# Band gap of Y2Sc2AlInN6 (P2/m) and the biaxial strain in the (001) plane required for a given value

Calculations with mBJ in VASP are carried out at several values of the biaxial strain in the (001) plane until the band gap of Y2Sc2AlInN6 (P2/m) lies within 0.02 eV of 1.65 eV. The crystal structures had previously been relaxed with r2SCAN. Runs can be performed only at -4.5, -3, -1.5 and 0 %.

The search begins at -4.5 %, which gives 1.23 eV. The search began at the end of the range. That first value was too low. So the remaining settings all lie on one side. Next comes -1.5 %, which gives 1.53 eV. A linear estimate from the last two results places the target near -0.3 %. The closest setting that can be used is 0 %, which yields 1.65 eV. This falls within the tolerance of the target, so the search ends.